Finding the biaxial strain in the (0001) plane that gives Y2Sc3Al2N7 (R3m) a chosen density

The question here is at which biaxial strain in the (0001) plane the density of Y2Sc3Al2N7 (R3m) reaches 4.86 g/cm³, to within 0.01 g/cm³. We answer it with PBEsol calculations in Quantum ESPRESSO 7.5. Only the settings -0.5, 0, +0.5 and +1 % are available for runs.

Starting at 0 %, the result is 4.91 g/cm³. As stretching a crystal usually lowers its density, and the result so far is too high, +0.5 % is tried next. It yields 4.87 g/cm³. This meets the target of 4.86 g/cm³ within the tolerance, so no further runs are needed.